# Among crystals of the CdI2 type, a crystal with the wanted phonon-limited resistivity at 300 K

This search covers 16 crystals of the CdI2 type and looks for a phonon-limited resistivity at 300 K of 13.8 μΩ cm within 1.0 μΩ cm, using r2SCAN as implemented in the unnamed plane-wave code for one candidate after another.

For each candidate, the Drude plasma energy is known from earlier calculations and is given in the following table.

```
candidate  Drude plasma energy (eV)
Li2F                           4.65
Ta2Si                          4.18
BaSi2                          3.47
TaW2                           7.17
Nb2C                           3.10
Hf2C                           4.03
TiMo2                          5.97
Ta2C                           3.81
SrSi2                          2.93
Cu2Ru                          6.86
PtRu2                          8.17
Ag2F                           4.77
Ag2O                           4.57
CaSi2                          2.96
SiTe2                          3.48
TiW2                           5.80
```

To pick candidates we lean on earlier results for crystals of the CdI2 type: those with a higher Drude plasma energy mostly have a lower phonon-limited resistivity at 300 K.

For SiTe2, the first candidate, the phonon-limited resistivity at 300 K is 102.0 μΩ cm.

The result is above the target. We move to a higher Drude plasma energy and pick PtRu2 (8.17 eV), which gives 10.1 μΩ cm.

Since we fell short, we look for a lower Drude plasma energy. TaW2, at 7.17 eV, gives 4.3 μΩ cm.

The value for TaW2 moved the wrong way, which shows that the Drude plasma energy is not the whole story. We keep going. Since we fell short, we look for a lower Drude plasma energy. Cu2Ru, at 6.86 eV, gives 13.9 μΩ cm.

The result lies within the tolerance, so this crystal is the one we wanted.